We seek the biaxial strain in the (001) plane at which Na5AuSO2 (P4/mmm) attains a volume per atom of 19.583 Å³, within 0.040 Å³, using PBE calculations in VASP 6.6.1. Calculations are, however, available only at -2.4, -1.6, -0.8 and 0 %, so the answer must be drawn from these settings alone.

A first calculation at 0 % produces 20.059 Å³. It is known that stretching a crystal usually gives it more volume. As the result obtained so far is too high, the search moves accordingly to -1.6 %, where the value is 19.562 Å³. This falls within the tolerance, and the search concludes after two runs. The runs, interpolated, suggest that 19.583 Å³ itself corresponds to approximately -1.532 %.